**Finding the biaxial strain in the (001) plane at which LiLaW2O8 (I-4) reaches a target density**

This search varies the biaxial strain in the (001) plane for LiLaW2O8 (I-4) until its density comes within 0.010 g/cm³ of 6.995 g/cm³. Each run uses PBEsol in VASP. Runs are possible only at -3, -2, -1 and 0 %.

We start at −2 % and get 6.917 g/cm³.
Because stretching a crystal usually lowers its density, a value that is too low calls for a step toward −3 %. That run yields 7.001 g/cm³.
The value falls within the tolerance. No further run is needed.